### Finding the shear strain between [110] and [001] at which SiGe (zinc blende) attains a chosen electronic permittivity

I sought the shear strain between [110] and [001] at which the electronic permittivity of SiGe (zinc blende) reaches 13.142 within 0.010, using r2SCAN calculations in the unnamed code. Calculations can be carried out only at the following settings: 0, +1.8, +3.6 and +5.4 %.

My first run used 0 % and gave a value of 12.950. My first run, at an end of the range of settings, fell short of the target. With every remaining setting on one side of it, I continued with +3.6 % and obtained 13.036. The last step moved in the right direction but not far enough, so I went on to +5.4 %, which gave 13.146. With this value inside the tolerance, I stopped the search after three runs in total. Between the computed settings, 13.142 would be reached exactly at approximately +5.33 %.